Let us ask at what strain along [001] under uniaxial stress the uniaxial stress of Co3S4 (Fd-3m) equals 2.427 GPa, allowing a tolerance of 0.200 GPa. The answer comes from calculations with MACE-MPA-0, made in MACE. Calculations are available only at the following settings: -1.5, -0.75, +0.75 and +1.5 %.

A first calculation at -0.75 % yields -1.193 GPa. The value so far is too low. Since more stretching needs more tensile stress, the next setting lies on the side that corrects this, and it is +1.5 %. It gives 2.352 GPa. This lies within the tolerance of the target, so the search ends after two runs.